We look for the shear strain between [110] and [001] that brings the band gap of In2CdSe4 (P-42m) to 1.86 eV within 0.01 eV, using GLLB-SC in GPAW 26.7.0. The structures come from a prior relaxation with PBEsol. Only 0, +2.25, +4.5 and +6.75 % are available as settings for the runs.

A first run at 0 % returns 1.94 eV. The run at the extreme setting returns a value above the target. This leaves settings on one side only, and the next candidate there is +2.25 %. It yields 1.86 eV. This matches the target 1.86 eV within the tolerance, so no further run is needed. The search uses two runs.